# Finding the share of Cu replaced by Ag that gives CuPt (R-3m) a chosen lattice parameter a

The goal is to find the share of Cu replaced by Ag that gives CuPt (R-3m) a lattice parameter a of 2.6673 Å, within 0.0020 Å. Calculations with EAM in LAMMPS 22 Jul 2025 are used for this. Results can be computed for 0, 6.25, 12.5 and 25 %, but not for any other setting.

The first calculation is at 0 %. The result is 2.6362 Å. The first result, taken at the outermost setting, was under the target. The search can only move one way from there, so 12.5 % followed, giving 2.6527 Å.

The last two runs define a straight line. This line reaches the target at roughly 23.6 %. The run at the nearest setting, 25 %, gives 2.6668 Å. The target of 2.6673 Å is met within the tolerance. The search took three runs.